At what strain along [11-20] under uniaxial stress does the volume per atom of SnPb2Te2Se (P-3m1) reach 32.94 Å³, within 0.02 Å³? This is determined by calculations with SevenNet-0 in SevenNet. Runs may be made at -1.2, 0, +1.2 and +2.4 %. No other settings are possible.

The search begins at 0 %, with a result of 32.81 Å³. It is known that stretching a crystal usually gives it more volume. With the current value too low, this points to +1.2 % as the next setting, which gives 32.94 Å³. This value meets the tolerance, and no further runs are needed.